This search covers 11 crystals that contain selenium. The goal is a density of 5.236 g/cm³ within 0.200 g/cm³, and we calculate candidates one at a time using r2SCAN+D3(BJ) in VASP 6.6.1. The table below lists the mean atomic mass of each candidate, which is already known.

```
candidate           mean atomic mass (u)
TiPtTe2Se2 (Cm)                    109.3
Al6Ga2Te3Se5 (Pm)                   67.4
Sb2Te2Se (C2/m)                    115.5
Hf2TeSeS2 (Pm)                     104.6
SiSe2 (Ibam)                        62.0
ReW3Te6Se2 (Pm)                    138.4
Ga7InTe3Se5 (P3m1)                  86.3
Ta2SnSe4S2 (P3m1)                   95.6
NbW3Se4S4 (Cm)                      90.7
Se2C (R-3c)                         56.7
In2SeS (P-6m2)                      85.2
```

For crystals that contain selenium, earlier calculations suggest that the mean atomic mass and the density tend to rise together: a higher mean atomic mass mostly means a higher density. That guides which candidate to try.

First up is Sb2Te2Se, with a density of 6.194 g/cm³. The value lies above the target, and Hf2TeSeS2, whose mean atomic mass of 104.6 u is lower, is tried next. The result is 6.881 g/cm³. This time the rule of thumb did not hold: Hf2TeSeS2 took us further from the target. So the mean atomic mass is not all that matters here. The search goes on. Being too high, this points towards a lower mean atomic mass. The candidate In2SeS, with a mean atomic mass of 85.2 u, gives 5.043 g/cm³. That matches the target of 5.236 g/cm³, and the search ends after three runs.